The aim is to find the biaxial strain in the (0001) plane at which ZrSeS (P3m1) has a phonon-limited electron mobility at 300 K in the strained plane of 19.4 cm²/(V s), to within 1.0 cm²/(V s). Calculations were carried out with r2SCAN+D3(BJ) in VASP 6.6.1. The mobility also draws on other calculations: HSE06 bands from VASP, and GGA electron–phonon couplings from Quantum ESPRESSO. Calculations are available only at 0, +1, +2 and +3 %.

Starting at 0 %, the calculation returns 37.9 cm²/(V s). The value from the first run, taken at an end of the range, was too high. Since the search cannot go further in that direction, it proceeds to +2 %, where the value is 25.3 cm²/(V s). According to a straight line through the last two values, the target should be met at roughly +2.9 %. The run at +3 %, the nearest setting available, gives 18.8 cm²/(V s). As this lies within the tolerance around the target value, 19.4 cm²/(V s), the search stops here after three runs.